# Strain along [010] under uniaxial stress required for a target volume per atom in HfTi3O8 (Immm)

This entry documents a search for the strain along [010] under uniaxial stress at which HfTi3O8 (Immm) attains a volume per atom of 10.918 Å³ (tolerance 0.010 Å³), using MACE-MPA-0+D3(BJ) in MACE 0.3.16. Calculations are available only at the following settings: -1, 0, +1 and +2 %.

A first calculation at 0 % gives 10.995 Å³. As stretching a crystal usually gives it more volume, and the value obtained so far was too high, the search continued with −1 %. The result was 10.912 Å³. This is within the tolerance, and the search ends here. For reference, interpolation between the runs gives about −0.93 % for exactly 10.918 Å³.